The task is to pick, from 13 crystals of two elements, one with a band gap of 2.314 eV, allowing 0.400 eV either way. The band gap of each candidate is calculated with TASK in GPAW 26.7.0, one at a time. Before these calculations, the structures had been relaxed with another method, PBE.

The mean atomic mass is already known for every candidate and is listed in the table below.

```
candidate	structure	mean atomic mass (u)
MgTe2	Pa-3	93.17
BAs	zinc blende	42.87
SiGe3	P-4m2	61.49
AlP	zinc blende	28.98
LiF	rock salt	12.97
HgTe	zinc blende	164.09
GaN	wurtzite	41.87
CsI	CsCl type	129.91
CaF2	fluorite	26.02
ZnS	P6_3mc	48.72
SiC	P6_3mc	20.05
WSe3	P4/nmm	105.19
CaTe2	Pa-3	98.43
```

Our choice was guided by earlier results for crystals of two elements, which show that those with a higher mean atomic mass mostly have a smaller band gap.

The calculation for SiGe3, the first candidate, gives 0.739 eV. That is too low. The next candidate should have a lower mean atomic mass, so we choose BAs, with 42.87 u, and obtain 1.623 eV. If the result changes linearly with the mean atomic mass through the last two points, the target lies at about 28.32 u. We therefore take AlP, whose mean atomic mass of 28.98 u is the closest left, and get 2.522 eV. This is the crystal we were looking for, so the search ends here after three runs.